The question is at which share of Si replaced by In the lattice parameter c of CoPtSi2 (Pmc2_1) reaches 5.323 Å, within 0.010 Å. Calculations with PBE in the unnamed code answer it. Runs are available only at 0, 6.25, 12.5 and 25 %.

Starting at 25 %, the calculation gives 5.547 Å. The starting setting was the most extreme one available. Its value exceeded the target. Settings on the far side do not exist, so the search moved the other way. With 6.25 %, the value is 5.391 Å.

The value moved toward the target but fell short. So the next run goes further, to 0 %. It gives 5.324 Å. This is within the tolerance of the target, so the search stops.